**Search for the strain along [010] under uniaxial stress that sets the uniaxial stress of SiGe2SnO8 (Cmmm)**

The aim is to find the strain along [010] under uniaxial stress at which SiGe2SnO8 (Cmmm) has a uniaxial stress of 5.80 GPa, within 0.70 GPa. The uniaxial stress is calculated with rigid-ion Morse in LAMMPS. The available settings are limited to -1.6, -0.8, +0.8 and +1.6 %.

The first run, at +0.8 %, gives 3.16 GPa.

It is known that more stretching needs more tensile stress. With the value so far too low, the search moves to +1.6 %, which yields 6.10 GPa. This run is within the tolerance, and the search concludes after two runs.